Calculations with r2SCAN in GPAW are used to find which of 9 crystals that contain magnesium has a volume per atom of 18.18 Å³. Candidates are taken one by one, and a deviation of up to 0.50 Å³ is accepted. The mean atomic mass is already known for every candidate:

```
candidate,structure,mean atomic mass (u)
Mg3Zn3P4,P-43m,39.30
MgCdS2,P3m1,50.21
Ba2MgWS6,Fm-3m,67.52
MgVN2,P6_3/mmc,25.82
MgCuBi,half-Heusler,98.94
MgSiO3,R-3c,20.08
Mg2CdPb,F-43m,92.05
MgAl2,Cmcm,26.09
Mg5Pb,R32,54.79
```

Previous results for crystals that contain magnesium suggest a link: a higher mean atomic mass mostly comes with a larger volume per atom. The choice of candidates follows this.

1. First comes Mg3Zn3P4, with a volume per atom of 19.40 Å³.
2. That is too high, so the next candidate has a lower mean atomic mass: MgAl2, with 26.09 u. It gives 17.89 Å³.

This crystal is the one that was looked for, and the search ends after two runs.